### Finding the biaxial strain in the (0001) plane that gives Rb6CuAuO2 (P-6m2) a chosen band gap

For Rb6CuAuO2 (P-6m2), the question is at which biaxial strain in the (0001) plane the band gap reaches 0.95 eV, within 0.01 eV. Calculations with PBEsol in VASP 6.6.1 answer it one run at a time. It helps to keep in mind that the calculations cover just 0, +1.2, +2.4 and +3.6 %, and nothing beyond these settings.

The search opens at +1.2 %, with a result of 1.02 eV.

Since the result lies above the target and one run says nothing about the trend, a second run follows at +3.6 %. The result is 0.95 eV. With this, the target of 0.95 eV is met within the tolerance, and no further runs are needed.